**Matching a target minimum direct gap within crystals that contain tin**

Problem: which of 14 crystals that contain tin has a minimum direct gap of 1.303 eV, within 0.100 eV? The minimum direct gap is calculated with HSE06@PBE in GPAW 26.7.0, one candidate at a time. The crystal structures were relaxed beforehand with another method, r2SCAN+rVV10. Known in advance is the mean atomic mass of every candidate:

```
candidate,mean atomic mass (u)
SnPHO3 (Cc),33.11
Sn2SeS (Pmc2_1),87.11
ZnSn3O4 (P4mm),60.69
MgSnP2S6 (C2),39.73
ZnCdSn2O4 (P4mm),59.90
SnBiSbTe4 (C2/m),137.12
HfSnO3 (R-3),69.04
PtSnSe2S2 (Pm),89.31
SnSeS (P6_3mc),76.58
PbSnS2 (Amm2),97.51
SnPbO2 (Pmma),89.48
Sr2GeSnF8 (P4mm),43.21
SnPbSe2 (Amm2),120.96
GeSnBi4Te8 (C2/m),146.29
```

Among crystals that contain tin, a higher mean atomic mass has mostly gone with a smaller minimum direct gap in earlier results, so the search uses this as a guide.

First comes SnSeS. Its minimum direct gap is 1.732 eV. Too high. Next is PtSnSe2S2, chosen for its higher mean atomic mass of 89.31 u, and it gives 1.676 eV. Since the value is too high, the search moves to a higher mean atomic mass. The choice is PbSnS2 (97.51 u), which gives 1.274 eV. This is the crystal that was looked for, so the search ends here.